**Finding the biaxial strain in the (001) plane that gives CdGeAs2 (Amm2) a target density**

Task: find the biaxial strain in the (001) plane at which the density of CdGeAs2 (Amm2) reaches 5.167 g/cm³, within 0.004 g/cm³. Each run calculates the density with SevenNet-0 in SevenNet 0.13.0. The available settings are -2, -1, 0, +1 and +2 %. Runs at other settings are not possible.

Run 1 at 0 %: 5.187 g/cm³.

With the value too high, the search moves toward +2 % because stretching a crystal usually lowers its density. That run gives 5.154 g/cm³.

From a straight line through the last two results, the target lies near +1.2 %. At +1 %, the closest available setting, the result is 5.167 g/cm³.

This meets the target 5.167 g/cm³ within the tolerance. The search ends here, after three runs.

The table below lists all runs described above, in the order in which they were made.

| strain (%) | density (g/cm³) |
|---|---|
| 0 | 5.187 |
| 2 | 5.154 |
| 1 | 5.167 |